## Screening films with (010) faces for a chosen surface energy

Among 11 films with (010) faces, one with a surface energy of 0.91 J/m² is sought. The tolerance is 0.09 J/m². Candidates are calculated one after another with PET-MAD-S 1.6 in UPET.

For each candidate, the mean nearest-neighbour distance is already known from previous calculations. The table collects these values.

| candidate | crystal structure | film | mean nearest-neighbour distance (Å) |
|---|---|---|---|
| Al2GaInP4(010) | Cm | 9.9 Å | 2.3634 |
| GaAlAs2(010) | Cm | 6.0 Å | 2.4365 |
| Nb2V2CN3(010) | Cm | 7.6 Å | 1.9865 |
| Hf2TiC3(010) | Cmmm | 6.8 Å | 2.2303 |
| Pb3TeSe2(010) | C2/m | 6.7 Å | 2.9741 |
| BiSb(010) | P2_1/m | 9.0 Å | 2.9040 |
| LuTaO4(010) | Pc | 5.0 Å | 1.9457 |
| TlAgSe(010) | Pnma | 4.6 Å | 2.7093 |
| Ba2Ge(010) | Pnma | 10.9 Å | 3.2634 |
| Ga3SbAsP(010) | Cm | 8.2 Å | 2.4124 |
| Nb3CN2(010) | Amm2 | 13.7 Å | 2.0652 |

Among films with (010) faces, a larger mean nearest-neighbour distance mostly goes with a lower surface energy. The search uses this to pick candidates.

The first run is for TlAgSe(010). It gives 0.26 J/m². The result is too low. So the search turns to a smaller mean nearest-neighbour distance. The choice is Ga3SbAsP(010), at 2.4124 Å. Its result is 0.64 J/m². By a straight line through the last two points, the target lies near a mean nearest-neighbour distance of 2.2014 Å. Of the candidates left, Hf2TiC3(010) is closest, with 2.2303 Å. It yields 2.02 J/m². A linear estimate from the last two results gives a mean nearest-neighbour distance of about 2.3768 Å. The closest remaining candidate is Al2GaInP4(010), with 2.3634 Å. Its result is 0.87 J/m². This is within the tolerance. This crystal is the one sought.